## Adjusting isotropic strain to reach a target energy above the undeformed crystal in GaN (wurtzite)

The aim of this series is to determine at which isotropic strain the energy above the undeformed crystal of GaN (wurtzite) reaches 20 meV/atom, within 2 meV/atom. Calculations with LDA in the unnamed plane-wave code are used to answer this. Only the settings +0.6, +1.2, +1.8, +2.4 and +3 % are open to calculation in the present work.

The initial run was made at +1.2 % and produced 9 meV/atom.

The value obtained so far is too low. Since the energy rises as the crystal is deformed further, the next run was made at +1.8 %, which gives 19 meV/atom. The tolerance is met, and the search is accordingly closed.